The share of In replaced by Pb that gives In2Ru (P4/mmm) a chosen lattice parameter c

At which share of In replaced by Pb does the lattice parameter c of In2Ru (P4/mmm) reach 3.05 Å? A deviation of 0.01 Å is allowed. The runs use r2SCAN in VASP. The settings at which a calculation may be performed are restricted to 0, 25, 50, 75 and 100 %.

A first calculation at 75 % gives 3.20 Å.

The value is too high. With one run, the direction is open. A second run at 100 % yields 3.23 Å.

That step was in the wrong direction. So 50 %, on the other side, is next. It gives 3.14 Å.

The result came closer to the target. The next run moves further, to 25 %. It yields 3.09 Å.

Draw a straight line through the last two results. It meets the target near 5 %. The closest setting is 0 %, which gives 3.05 Å.

The target is met within the tolerance. That ends the search after five runs.